Goal: find, among 12 crystals of space group P3m1, a crystal whose maximum lasting d-shell moment is 0.041 μB give or take 0.010 μB. Method: PBEsol+DMFT, code: w2dynamics, one crystal per run. Before these calculations, all structures had been relaxed with PBEsol. The DMFT results are for the paramagnetic state at 600 K. Before starting, it helps to have the maximum instantaneous d-shell moment of each candidate at hand. These values come from earlier calculations:

```
candidate  max. instantaneous moment of a d shell (μB)
VW3N4                                             1.74
Ba2NiPtO6                                         1.19
HgPdS2                                            0.99
Nb3VCN3                                           1.73
NbGaN2                                            1.63
HfMoSi2C4                                         1.73
NbVN2                                             1.76
Ba2NiPtS6                                         1.09
Ta3NbN2                                           1.68
NbAlN2                                            1.64
AuPd2Sn                                           0.64
TiTa3N2                                           1.49
```

Among crystals of space group P3m1, a larger maximum instantaneous d-shell moment mostly goes with a larger maximum lasting d-shell moment, according to earlier results. This tells us where to look first. Our first calculation is for NbGaN2: 0.114 μB. The result is above the target. We move to a smaller maximum instantaneous d-shell moment and pick TiTa3N2 (1.49 μB), which gives 0.043 μB. That is close enough to 0.041 μB, and this crystal is the one we were after.